This entry searches 10 crystals of space group P4/mmm for a maximum zone-centre phonon frequency without LO shift of 388 cm⁻¹ within 20 cm⁻¹. Each candidate is calculated in turn with PBEsol in the unnamed plane-wave code.

Earlier calculations give the mean nearest-neighbour distance of each candidate, listed below.

```
candidate   mean nearest-neighbour distance (Å)
AlIn3                                      3.12
Al5RhW2                                    2.69
Ca3MnO4                                    2.25
ZrTi2Pb3O9                                 2.13
Ti3Rh2Mo                                   2.65
Ba2VMnO6                                   2.09
Al2PtIr                                    2.62
SrCaHf2O6                                  2.21
MgZr2N3Cl                                  2.21
In6Ni                                      2.81
```

Earlier results for crystals of space group P4/mmm show that those with a larger mean nearest-neighbour distance mostly have a lower maximum zone-centre phonon frequency without LO shift. This trend guides the choice of candidates, and it applies only to crystals of space group P4/mmm. Starting with ZrTi2Pb3O9, the calculated maximum zone-centre phonon frequency without LO shift is 737 cm⁻¹. Too high: the search moves to a larger mean nearest-neighbour distance, choosing Ti3Rh2Mo (2.65 Å). The result is 306 cm⁻¹. The last two results, joined by a straight line, point to a mean nearest-neighbour distance of about 2.55 Å. Of the remaining crystals, Al2PtIr (2.62 Å) is nearest, with 397 cm⁻¹. The search stops here, since this crystal meets the target. Total: three runs.